## Searching crystals that contain selenium for a target density of states near the Fermi level

Search among 8 crystals that contain selenium for one with a density of states near the Fermi level of 0.52 states/eV per atom, with a tolerance of 0.02 states/eV per atom. The density of states near the Fermi level of each candidate is calculated in turn, with optB88-vdW in VASP.

From earlier runs, the volume per atom of each candidate is as follows.

```
candidate  structure  volume per atom (Å³)
IrSe2         rutile                  21.5
InSe       rock salt                  26.0
Hf5Se4          I4/m                  21.2
ZnTlAsSe         R3m                  27.9
GaAuSe2         P3m1                  26.6
AgSe2N          Imm2                  20.8
CoNiSe3          R-3                  17.3
PtSe2           Pnnm                  21.6
```

Within crystals that contain selenium, earlier results mostly pair a larger volume per atom with a lower density of states near the Fermi level. The selection follows this.

Starting with PtSe2, the result is 0.60 states/eV per atom. Too high. Next is InSe, which has a larger volume per atom (26.0 Å³), giving 0.52 states/eV per atom. Close enough to 0.52 states/eV per atom. This crystal is the one, found after two runs.